**Finding the biaxial strain in the (0001) plane at which Sn2SeS3 (P3m1) reaches a chosen minimum direct gap**

Here I looked for the biaxial strain in the (0001) plane that gives Sn2SeS3 (P3m1) a minimum direct gap of 0.75 eV, allowing a deviation of 0.01 eV. All runs used optB88-vdW in SIESTA 5.4.2. Before these calculations, the structures were relaxed with PBE+D3(BJ), which is a different method from the one used for the values here. One thing to be aware of is that the setting cannot be varied freely. Runs are possible at -2, -1, 0, +1 and +2 % and at no other values.

The first run, at 0 %, gives 0.79 eV. Too high so far. To see which way the value moves, a second run was made at -1 %, with the result 0.75 eV. That is close enough to 0.75 eV, so no further runs were needed.